Among 16 crystals that contain indium, the aim is an elastic constant C12 of 111.81 GPa within 6.00 GPa. Candidates are calculated one after another with r2SCAN in the unnamed code.

The table below lists the formation energy of each candidate, taken from earlier calculations.

```
candidate           formation energy (eV/atom)
ScAl2InN4 (P3m1)                        -1.205
ScGaIn2O6 (R3)                          -2.366
Al2InCuO4 (P-6m2)                       -2.339
InAuTe2 (I-42d)                         -0.295
GaInSb2 (P-4m2)                         -0.221
AlIn2Sb3 (P-3m1)                        -0.020
CuInS2 (P-4m2)                          -0.658
InBP2 (P-4m2)                           -0.023
GaInO3 (R32)                            -1.905
ThInTe (P4/nmm)                         -0.966
ZnIn2 (fluorite)                        -0.006
InP (wurtzite)                          -0.372
K2InAgCl6 (Fm-3m)                       -1.596
Y2ScInN4 (R-3m)                         -1.487
MgGaInO4 (R3m)                          -2.252
In2CuSbSe2 (I-4m2)                      -0.398
```

Among crystals that contain indium, a higher formation energy has mostly gone with a lower elastic constant C12 in earlier results, and the search uses this as a guide. The first candidate is MgGaInO4, with an elastic constant C12 of 140.58 GPa. This is too high, so a crystal with a higher formation energy comes next: GaInO3, whose formation energy is -1.905 eV/atom. It gives 175.62 GPa. With GaInO3, the result moved away from the target, so factors other than the formation energy play a part. The search goes on. With the value above the target, ThInTe is tried next for its higher formation energy of -0.966 eV/atom. The result is 72.43 GPa. Next is ScAl2InN4, with a formation energy of -1.205 eV/atom, closest among the remaining candidates to the estimate of -1.324 eV/atom from a straight line through the last two results. It gives 113.00 GPa. Since the result falls within the tolerance of the target, this crystal is the answer and the search ends.